The mean nearest-neighbour distance of W2MoTe2Se3S (single layer) as a function of biaxial strain in its plane

At which biaxial strain in its plane does W2MoTe2Se3S (single layer) have a mean nearest-neighbour distance of 2.533 Å, within 0.001 Å? Calculations with CHGNet 0.3.0+D3(BJ) in the chgnet package provide the answer. We cannot choose the setting freely, because runs are possible only at -1.5, -0.75, 0, +0.75 and +1.5 %.

A first calculation at 0 % yields 2.540 Å.
Our current result is too high. We know from physics that stretching a crystal usually moves its atoms apart. This points to -0.75 % as the next setting, and the calculation gives 2.536 Å.
A straight line through the last two runs reaches the target at about -1.31 %. The nearest setting available is -1.5 %, which gives 2.532 Å.
The result therefore meets the target of 2.533 Å within the tolerance, and we end the search.